### Biaxial strain in the (110) plane and the volume per atom of CdS (zinc blende)

For CdS (zinc blende), the question was at which biaxial strain in the (110) plane its volume per atom would equal 24.47 Å³, within 0.03 Å³. It was answered with Stillinger-Weber calculations run in LAMMPS 22 Jul 2025. Only -1.5, -1, -0.5 and 0 % were available as settings for the runs.

The first calculation was done at 0 % and gave 24.83 Å³. At this point the result was too high. It is known that stretching a crystal usually gives it more volume, so the search moved to -1 %. This gave 24.47 Å³. That value was close enough to 24.47 Å³, and the search stopped there, having taken two runs.